# Finding a crystal with a set effective hole mass among crystals of four elements

The search covers 8 crystals of four elements. Target: an effective hole mass of 0.29 mₑ, within 0.03 mₑ. Each candidate is calculated in turn, with MGGAC in VASP. Before these calculations, each structure was relaxed with PBEsol.

The table lists the minimum direct gap for each candidate. The values come from earlier calculations.

```json
[
  {"candidate": "AlInAu2S4 (P222_1)", "minimum direct gap (eV)": 1.585},
  {"candidate": "NbAg3Te3Se (R3m)", "minimum direct gap (eV)": 1.749},
  {"candidate": "Mg2ZnHgTe4 (Cm)", "minimum direct gap (eV)": 2.112},
  {"candidate": "GaInAu2S4 (P222_1)", "minimum direct gap (eV)": 0.499},
  {"candidate": "NbAu3Te3Se (R3m)", "minimum direct gap (eV)": 1.539},
  {"candidate": "NbCu3Te3Se (R3m)", "minimum direct gap (eV)": 1.676},
  {"candidate": "Li3NbTe3Se (R3m)", "minimum direct gap (eV)": 2.435},
  {"candidate": "Mg2ZnPbTe4 (Cm)", "minimum direct gap (eV)": 2.217}
]
```

Among crystals of four elements, a larger minimum direct gap mostly goes with a larger effective hole mass. Earlier results show this. The choice of candidate follows it. The search starts with Li3NbTe3Se. The result is 1.10 mₑ. That is too high. The next candidate has a smaller minimum direct gap: GaInAu2S4, at 0.499 eV. It gives 0.28 mₑ. This crystal fits the requirement. No further candidates are needed.